## Target minimum direct gap of TaVO5 (I4mm): search over the pressure

We search for the pressure that gives TaVO5 (I4mm) a minimum direct gap of 0.221 eV within 0.009 eV. The minimum direct gap is calculated with PBE in VASP. Only the settings 0, 4, 8 and 12 GPa are available for calculation.

The search starts at 0 GPa, which gives 0.167 eV.

At the starting setting, which lies at one end of the range, the value came out too low. All remaining candidates lie on one side of this setting. Of these, 8 GPa was run next. Its result is 0.273 eV.

Drawing a straight line through the last two runs gives about 4.1 GPa. At 4 GPa, the nearest available setting, the result is 0.217 eV.

The deviation from 0.221 eV is within the tolerance. In total, the search took three runs.